At which biaxial strain in the (001) plane does the band gap of Ba2SnO4 (I4/mmm) reach 2.679 eV, within 0.020 eV? Calculations with PBE in FLEUR MaX-R8.1 are used to find it. All calculations start from structures previously relaxed with PBEsol. The choice of setting is restricted to -1.5, 0, +1.5 and +3 %.

At 0 %, the result is 2.796 eV.

The value is too high, and a single point gives no direction. A second run at -1.5 % gives 2.926 eV.

A straight line through the last two runs reaches the target at about +1.3 %. The nearest available setting is +1.5 %, which gives 2.675 eV.

This matches the target within tolerance. Three runs in total.